## The pressure required for a chosen band gap in BaNaTiBiO6 (F-43m)

We wish to determine the pressure for which BaNaTiBiO6 (F-43m) has a band gap of 1.17 eV, allowing a tolerance of 0.03 eV. Each trial is a calculation with r2SCAN, carried out in VASP. The admissible settings for a run are 0, 3, 6 and 12 GPa. No other values can be treated.

A first calculation at 12 GPa gives a value of 1.73 eV.

The first run was made at the extreme setting, and the value obtained is too high. Only settings on one side remain, so 3 GPa is taken next. It gives 1.31 eV.

Drawing a straight line through the two most recent points, we expect the target at roughly 0.0 GPa. The closest setting we can use is 0 GPa. It gives 1.15 eV.

This value is close enough to 1.17 eV, and the search is complete after three runs.